The search covers 14 crystals of three elements, looking for a maximum atomic spin moment of 3.76 μB with a tolerance of 0.20 μB. Each candidate is calculated separately with PBE+U in VASP.

The following table collects the volume per atom of each candidate from earlier calculations.

<table>
<tr><th>candidate</th><th>structure</th><th>volume per atom (Å³)</th></tr>
<tr><td>Co2Tc2O7</td><td>I4_1/amd</td><td>11.31</td></tr>
<tr><td>Gd2Mo3Si4</td><td>P2_1/c</td><td>17.16</td></tr>
<tr><td>Ni5BiO8</td><td>R-3m</td><td>11.43</td></tr>
<tr><td>NaNi5O6</td><td>C2/m</td><td>9.60</td></tr>
<tr><td>EuCrAl3</td><td>P6_3/mmc</td><td>19.57</td></tr>
<tr><td>Fe4As2O9</td><td>P2_1/c</td><td>13.40</td></tr>
<tr><td>CoAg3O3</td><td>P4_2/mnm</td><td>14.69</td></tr>
<tr><td>Gd2SeCl4</td><td>C2/c</td><td>25.66</td></tr>
<tr><td>GdInCu5</td><td>Pnma</td><td>16.02</td></tr>
<tr><td>Ca2Mn2O5</td><td>Pbam</td><td>12.07</td></tr>
<tr><td>Eu3Pd3Bi4</td><td>I-43d</td><td>27.82</td></tr>
<tr><td>Ca4MnO6</td><td>R-3c</td><td>12.62</td></tr>
<tr><td>Ca2Fe3O5</td><td>C2/m</td><td>12.40</td></tr>
<tr><td>Gd2Cu3P4</td><td>Ibam</td><td>16.77</td></tr>
</table>

Earlier results for crystals of three elements show that those with a larger volume per atom mostly have a larger maximum atomic spin moment, and this guides the choice of candidates.

The search opens with Fe4As2O9, at 4.29 μB.

The value is too high, which points to a smaller volume per atom. The next candidate, Ca2Mn2O5 at 12.07 Å³, gives 3.81 μB.

This crystal is the one sought, which ends the search after two runs.